Task: search 13 crystals that contain cadmium for a Debye temperature of 332 K within 7 K, running MACE-MPA-0 in MACE 0.3.16 for one candidate at a time.

Below, volume per atom for each candidate, taken from earlier calculations.

| candidate | structure | volume per atom (Å³) |
|---|---|---|
| CaZn2CdO4 | P3m1 | 14.939 |
| Mg4CdPdAs4 | Pm | 21.067 |
| MgCdGe2As4 | P222_1 | 25.977 |
| AlInCd2O5 | P6_3/mmc | 13.629 |
| Zn2CdHg3Te6 | Cm | 34.385 |
| Ba3CdO4 | Pm-3m | 20.060 |
| K4ZnCd3O6 | P1 | 18.398 |
| CdSnSeS | P4/mmm | 24.379 |
| MgCd3O4 | Pm-3m | 12.850 |
| ZnBe3Cd2Te3Se3 | P31m | 25.222 |
| CdCu2SiTe3Se | Cm | 27.539 |
| Hf4Cd3SnO12 | Im-3 | 13.101 |
| Eu3CdO4 | Pm-3m | 15.790 |

Earlier results for crystals that contain cadmium show volume per atom and Debye temperature mostly moving in opposite directions: a larger volume per atom, a lower Debye temperature. The next candidate is chosen accordingly.

Calculating ZnBe3Cd2Te3Se3 first yields a Debye temperature of 257 K. Since the value is too low, Ba3CdO4 follows, its volume per atom being smaller at 20.060 Å³. It yields 294 K. A linear estimate places the target at about 14.758 Å³ in volume per atom. Of the remaining crystals, CaZn2CdO4 (14.939 Å³) is nearest. Result: 280 K. With CaZn2CdO4, the result departs from the target despite the rule of thumb. Volume per atom is therefore not everything, and we proceed. To bring the value up, we choose a smaller volume per atom. MgCd3O4 has 12.850 Å³ and gives 389 K. The last two results, on a straight line, meet the target at a volume per atom of about 13.942 Å³. Nearest among those left: AlInCd2O5, 13.629 Å³, giving 332 K. The search ends here: this crystal is the one sought, after five runs.